Here's the question. At what biaxial strain in the (0001) plane does the volume per atom of BiSb3Te6 (R3m) reach 32.143 Å³, within 0.030 Å³? We answer it with PBE+D3(BJ) calculations in VASP. Runs are possible at -1, -0.5, 0, +0.5 and +1 %. That's the full list.

Let's begin at -1 %. We get 31.679 Å³. The last value was too low. We know stretching a crystal usually gives it more volume. That tells us the side to search. -0.5 % is next, and it gives 31.827 Å³. A linear estimate from the last two runs says about +0.57 %. Closest available is +0.5 %. It gives 32.124 Å³. That is within the tolerance. We stop here.

Let's put all the runs in one table, first to last.

| strain (%) | volume per atom (Å³) |
|---|---|
| -1 | 31.679 |
| -0.5 | 31.827 |
| 0.5 | 32.124 |